Our aim is to find the share of Ga replaced by Al at which Ga4Sb3P (P-43m) has a lattice parameter a of 5.973 Å, within 0.001 Å. To this end we carry out a series of HSE06 calculations in VASP 6.6.1. We should keep in mind that runs are possible only at 0, 25, 50, 75 and 100 %.

Our first run is made at 100 % and returns 5.990 Å. A value that is too high at an end of the range tells us which way to go, since settings exist on one side only. The next step is 50 %, and this run gives 5.979 Å.

Fitting a straight line to the last two points, we expect the target at about 23 %, so the next run is at 25 %, the nearest available setting. It yields 5.973 Å. That falls within the tolerance, so no further runs are needed, and the search is complete after three runs.